The question for RbCl (CsCl type) is at which strain along [110] under uniaxial stress its maximum zone-centre phonon frequency without LO shift reaches 110 cm⁻¹, within 1 cm⁻¹. We are answering it with PBEsol calculations in VASP. We can carry out the calculations at 0, +1.2, +2.4 and +3.6 %, and at no other settings.

The first run, at 0 %, gives 102 cm⁻¹.

A value that is too low from the very end of the range narrows things down to one side. Our next run therefore used +2.4 %, and it returned 110 cm⁻¹.

This meets the target of 110 cm⁻¹ within the tolerance, and the search is finished.